# Finding the right biaxial strain in the (001) plane for the density of SiGeN2O (P2_1)

The aim was a density of 3.72 g/cm³ for SiGeN2O (P2_1), within 0.01 g/cm³, by adjusting the biaxial strain in the (001) plane. All runs were PBE calculations in CP2K. The calculations can only be run at -2.4, -1.2, 0, +1.2 and +2.4 %.

At 0 %, the starting point, the result was 3.65 g/cm³. So far the value had come out too low. As stretching a crystal usually lowers its density, the sensible next step was -2.4 %, and that run gave 3.79 g/cm³.

Fitting a straight line to the last two runs points to about -1.2 %. The run at -1.2 %, as close to that as the settings allow, gave 3.72 g/cm³. That falls within the tolerance, so no further runs were needed.